We sought, among 11 crystals of space group P3m1, a crystal with a volume per atom of 26.89 Å³ to within 0.30 Å³. Candidates were calculated one after another with r2SCAN using VASP. The candidates and their previously known mean atomic mass are as follows.

| candidate | mean atomic mass (u) |
|---|---|
| Ga2SbP | 73.0 |
| Ga4Sb3P | 84.4 |
| Mg3BiSb | 80.7 |
| Sn5C | 100.9 |
| AlGa2As3 | 65.2 |
| ZnS | 48.7 |
| Ga4Sb3As | 89.9 |
| Ga2InP3 | 57.9 |
| Al2GaSb3 | 81.5 |
| Ga4Sb3N | 82.3 |
| In2PN | 68.7 |

The choice of candidates was guided by earlier results for crystals of space group P3m1, in which a higher mean atomic mass mostly goes with a larger volume per atom.

The search started with Al2GaSb3, whose volume per atom comes out as 29.34 Å³. To lower the result, we selected a crystal with a lower mean atomic mass: Ga2SbP, at 73.0 u. Its calculation yields 24.43 Å³. Linear estimation from the two most recent results points to a mean atomic mass of about 77.3 u. Among the remaining crystals, Mg3BiSb, with 80.7 u, is closest and gave 27.02 Å³. This crystal thus satisfies the target of 26.89 Å³ within the tolerance and is the one sought.